### Setting pressure to reach a chosen Fermi velocity in AlAgTe2 (Amm2)

The aim is to find the pressure at which AlAgTe2 (Amm2) attains a Fermi velocity of 8.88 ×10⁵ m/s (tolerance 0.01 ×10⁵ m/s). Calculations with PBE+D3(BJ) in VASP 6.6.1 are used to answer this. Calculations are available only at the following settings: 0, 0.5, 1 and 2 GPa.

Starting at 0 GPa, the value obtained is 9.09 ×10⁵ m/s. An extreme setting was used for the first run, and the resulting value exceeded the target. The remaining settings all lie on one side of it. Of these, 1 GPa came next and gave 8.97 ×10⁵ m/s. The straight line through the previous two results meets the target at about 1.75 GPa. Taking the nearest available setting, 2 GPa, the value obtained is 8.88 ×10⁵ m/s. With this result inside the tolerance, the search stops.